This section locates, by PBEsol calculations in VASP, the biaxial strain in the (110) plane for which the volume per atom of CaHg (CsCl type) equals 26.81 Å³ within 0.05 Å³. Calculations are available only at 0, +1, +2 and +3 %.

At 0 %, the first calculation yields 25.79 Å³. It is known that stretching a crystal usually gives it more volume. As the result was too low, the search moved to +2 % and obtained 26.46 Å³. A straight line through the two most recent points meets the target near +3.0 %. The run at +3 %, the nearest possible setting, yields 26.78 Å³. With this, the search for 26.81 Å³ is complete after three runs.